## Which of the crystals that contain molybdenum has the mean nearest-neighbour distance we want

We're looking through 11 crystals that contain molybdenum for a mean nearest-neighbour distance of 2.5385 Å, with a tolerance of 0.0300 Å. The mean nearest-neighbour distance of each candidate is calculated with PBEsol in the unnamed plane-wave code as we go. Already known for each candidate is its mean atomic mass, shown below.

```
candidate          mean atomic mass (u)
MoAs (NiAs type)                   85.4
ZrHf3Mo2N6 (R3)                    75.2
CoCuRhMo (I-4m2)                   80.3
WMoGe4 (P4/mmm)                    95.1
NbMo (P4/nmm)                      94.4
Co3Pd3Mo2 (Pmmm)                   86.0
HfMoO5 (Pmc2_1)                    50.6
W7Mo (P-4m2)                      172.9
TiAl5WMo (P4/mmm)                  57.8
HfTaMoC3 (P3m1)                    81.9
Mo2O3 (R-3c)                       48.0
```

So for crystals that contain molybdenum, earlier results say the mean atomic mass and the mean nearest-neighbour distance mostly rise together. A higher mean atomic mass tends to mean a larger mean nearest-neighbour distance, and we pick on that basis.

1. Starting with NbMo, we get a mean nearest-neighbour distance of 2.7471 Å.
2. The value is too high. A crystal with a lower mean atomic mass is taken next, ZrHf3Mo2N6 (75.2 u), and gives 2.2210 Å.
3. A straight line through the last two results puts the target at a mean atomic mass of about 86.8 u. Of the candidates left, Co3Pd3Mo2 is nearest, at 86.0 u, and gives 2.5722 Å.
4. A linear estimate from the last two results suggests a mean atomic mass of roughly 85.0 u. The nearest remaining candidate is MoAs, with 85.4 u, and it gives 2.5369 Å.

So the search is over, since this crystal is the one being looked for.